Adjusting biaxial strain in the (0001) plane to reach a target density in GaInO3 (R32)

Calculations at the PET-MAD-S 1.6 level in UPET 0.3.1 are used here to find at which biaxial strain in the (0001) plane the density of GaInO3 (R32) equals 6.776 g/cm³, within 0.020 g/cm³. We can run the calculations at -2, -1, 0, +1 and +2 %, and at no other settings.

The search begins at +1 %, which gives 6.852 g/cm³. The value so far is too high. Because stretching a crystal usually lowers its density, the next run uses +2 %, which gives 6.774 g/cm³. This lies within the tolerance, so the search ends here. An interpolation between the runs gives about +1.97 % for exactly 6.776 g/cm³.